The question was which of 12 crystals of three elements had a formation energy of -1.922 eV/atom, within 0.100 eV/atom. We calculated the formation energy one candidate at a time, with optB88-vdW in SIESTA 5.4.2.

The table below gave the mean nearest-neighbour distance for every candidate, taken from earlier calculations.

| candidate | structure | mean nearest-neighbour distance (Å) |
|---|---|---|
| TaPbO3 | cubic perovskite | 2.2073 |
| TaSbO5 | I4mm | 1.9147 |
| BeSiAs2 | P-6m2 | 2.4333 |
| GaInS2 | R3m | 2.4884 |
| ReTcO6 | P4/mmm | 1.8791 |
| Bi2Te2Se | P2/m | 3.0395 |
| CoNiSi2 | Pmn2_1 | 2.2905 |
| Zn4SbAs | P4mm | 2.7306 |
| Hf2GeN4 | Pm | 1.9663 |
| CdSnS2 | P4mm | 2.6831 |
| YVO4 | I4_1/amd | 1.8214 |
| LiGaO2 | P4_12_12 | 1.8904 |

Among crystals of three elements, earlier results showed a larger mean nearest-neighbour distance mostly going with a higher formation energy, and that guided which candidate we picked. We started with BeSiAs2, which gave 0.481 eV/atom. To bring the value down, the next pick had a smaller mean nearest-neighbour distance. It was YVO4, whose mean nearest-neighbour distance was 1.8214 Å, and the result was -3.387 eV/atom. Joining the last two results with a straight line, we put the target at a mean nearest-neighbour distance of roughly 2.0532 Å. We took Hf2GeN4, the closest one left at 1.9663 Å, and got -1.276 eV/atom. We drew a straight line through the last two points, which hit the target at a mean nearest-neighbour distance of about 1.9220 Å. The closest remaining candidate was TaSbO5 (1.9147 Å), and it came out at -1.868 eV/atom. This was the crystal we wanted, so we stopped there.